### Search for a target mean nearest-neighbour distance among crystals that contain cobalt

Calculations with PET-OMat-S in UPET, carried out for one candidate at a time, are used to find which of 12 crystals that contain cobalt has a mean nearest-neighbour distance of 2.7228 Å within 0.0100 Å. The table below lists the candidates together with their known mean atomic mass.

| candidate | mean atomic mass (u) |
|---|---|
| Co9Rh2Ir (P-62m) | 77 |
| Li2MnCoAs2 (P-4m2) | 46 |
| Co4Ni (Immm) | 59 |
| Fe2CoPt (P-6m2) | 91 |
| CoNiRu (P2_1/m) | 73 |
| TiNb2Co4Ag (R-3m) | 72 |
| Fe3Co4Ni (Amm2) | 58 |
| ScCrFeCoO6 (R3) | 31 |
| Hf2CoPd3Si4 (P-4m2) | 85 |
| CoCuAgSn (F-43m) | 87 |
| Co3RuSi8 (C2/m) | 42 |
| TaAlCoRu (P4mm) | 92 |

Earlier calculations on crystals that contain cobalt indicate that mean atomic mass and mean nearest-neighbour distance mostly rise together: a higher mean atomic mass usually accompanies a larger mean nearest-neighbour distance. The candidates are chosen accordingly. The search begins with Fe3Co4Ni, whose mean nearest-neighbour distance comes out as 2.4658 Å. This is too low, so a crystal with a higher mean atomic mass is taken next: CoCuAgSn, whose mean atomic mass is 87 u. It gives 2.7187 Å. With its result inside the tolerance, this crystal is the one sought, and no further candidates are examined.